We want the mean nearest-neighbour distance of GaN (zinc blende) to be 1.9460 Å, give or take 0.0007 Å. The setting we change is the strain along [110] under uniaxial stress. Each run is a Tersoff calculation in LAMMPS 22 Jul 2025. Pick from -2.4, -1.6, -0.8 and 0 %. Those are the only settings we can run.

The first try is at 0 %, and it gives 1.9479 Å.

The last value was too high. Since stretching a crystal usually moves its atoms apart, the right move is toward -1.6 %. The result there is 1.9409 Å.

The linear estimate from the last two runs is about -0.43 %. The nearest setting is -0.8 %. There we get 1.9443 Å.

The target of 1.9460 Å is bracketed by -0.8 % and 0 %, which are neighbouring settings. Both results still fall outside the tolerance. We report -0.8 % as the closest, with 1.9443 Å. If we draw a straight line between the two results, the target sits at about -0.42 %.